For Sb6Te8S (single layer), we look for the biaxial strain in its plane that gives a minimum direct gap of 1.077 eV, to within 0.004 eV. Each run is an HSE03 calculation in VASP 6.6.1. The atomic positions and cell shapes come from an earlier relaxation with PBEsol. The choice is restricted to 0, +0.8, +1.6 and +2.4 %, since these are the only settings at which a run can be made.

Our first calculation is made at 0 %. It gives 1.085 eV. An extreme setting was used first, and it produced a value above what we want. The search can only go one way from there. The next run, with +1.6 %, gives 0.970 eV. The target is caught between 0 % and +1.6 %. A run at +0.8 %, in between, gives 1.067 eV. Here the search cannot succeed. The target of 1.077 eV falls between the results for the adjacent settings 0 % and +0.8 %, and neither is within the tolerance. The nearer result belongs to 0 % and is 1.085 eV. A straight-line estimate puts the target at about +0.36 %.